Finding the strain along [100] under uniaxial stress that gives NbWMo2Ge8 (Pmmm) a chosen volume per atom

At which strain along [100] under uniaxial stress does the volume per atom of NbWMo2Ge8 (Pmmm) reach 15.26 Å³? We allow a tolerance of 0.01 Å³ and find the answer with PBEsol calculations in GPAW. Before we look for an answer, keep in mind that calculations can only be run at a fixed set of settings, namely -1, 0, +1 and +2 %.

To start, we run the calculation at 0 %. It gives 15.12 Å³.
At this point the result is too low. Here a basic fact helps us: stretching a crystal usually gives it more volume. Following it, we choose +1 % for the next run and obtain 15.19 Å³.
If we draw a straight line through the last two results, it meets the target at roughly +2.0 %. We take the closest available setting, +2 %, and get 15.26 Å³.
This is close enough to the target of 15.26 Å³, so the search ends after three runs.